Matching a target effective electron mass within a set of crystals of space group Pm that contain nitrogen

In this example we have 10 crystals of space group Pm that contain nitrogen and want to find one whose effective electron mass is 0.20 mₑ, within 0.01 mₑ. The effective electron mass is calculated for one candidate at a time, using PBE in SIESTA 5.4.2.

We can draw on earlier calculations here, since they give the minimum direct gap of every candidate. The table that follows summarizes them.

\begin{tabular}{lr}
\hline
candidate & minimum direct gap (eV) \\
\hline
Al2InBN4 & 2.1 \\
Lu2AlGaIn2N6 & 1.3 \\
Ge2SiN4 & 2.4 \\
Ga3InN4 & 0.8 \\
HfGe2N4 & 1.3 \\
ScAl2InN4 & 2.2 \\
Y2AlGaIn2N6 & 1.3 \\
ZnAl6SnN8 & 2.4 \\
Al2GaInN4 & 1.7 \\
HfSn2N4 & 0.7 \\
\hline
\end{tabular}

Earlier results for crystals of space group Pm that contain nitrogen show that those with a larger minimum direct gap mostly have a larger effective electron mass as well, and we can use this to guide our choice.

The first candidate is ScAl2InN4, and the calculation gives an effective electron mass of 0.25 mₑ. To bring the value down toward the target, we pick a crystal with a smaller minimum direct gap, namely Al2GaInN4 with 1.7 eV. It yields 0.21 mₑ. This crystal therefore meets the target of 0.20 mₑ within the tolerance, and the search stops after two runs.